Using r2SCAN in the unnamed code, I compute the density of states near the Fermi level of one candidate after another among 12 crystals of space group Pm that contain tin until one is at 0.75 states/eV per atom to within 0.02 states/eV per atom. All geometries come from an earlier relaxation with PBEsol.

Known beforehand for all candidates: the mean atomic mass, as follows.

```
candidate	mean atomic mass (u)
Co3W3Si2GeSn	97.6
CuAg5Sn2	105.0
Ni3Ag3Sn2	92.1
Co3Mo3Si2GeSn	71.2
Ni4CuAgSn2	80.5
Ni3Cu3Sn2	75.5
Zn3InAg3Sn	94.2
Ag3Pd3Sn2	110.0
Ag3Au3Sn2	144.0
Nb3Co3Si2GeSn	70.3
Ni3Au3Sn2	125.6
CuAg4PdSn2	104.9
```

I go by a trend among crystals of space group Pm that contain tin: a higher mean atomic mass usually comes with a lower density of states near the Fermi level.

The first candidate is Ni4CuAgSn2, and its density of states near the Fermi level comes out as 0.57 states/eV per atom.

That falls short, so I went to a lower mean atomic mass with Nb3Co3Si2GeSn (70.3 u): 0.76 states/eV per atom.

Nb3Co3Si2GeSn meets the target with 0.76 states/eV per atom, after two runs.